**Search over pressure for a target band gap of NaCoO2 (R-3m)**

The aim was to find the pressure at which the band gap of NaCoO2 (R-3m) reached 2.552 eV, within 0.002 eV. Each run was a GLLB-SC calculation in GPAW 26.7.0. Relaxed structures were taken from prior PBEsol calculations. No runs were possible at settings other than 0, 2.5, 5, 7.5 and 10 GPa.

At 0 GPa, the first result was 2.483 eV. Starting from an extreme setting gave a value that was too low. With every remaining setting on one side, 2.5 GPa was tried next, and the result was 2.528 eV. A straight line through the last two runs reached the target at about 3.8 GPa. The nearest available setting was 5 GPa, which gave 2.553 eV. The result matched the target of 2.552 eV within the tolerance, and no further runs were made.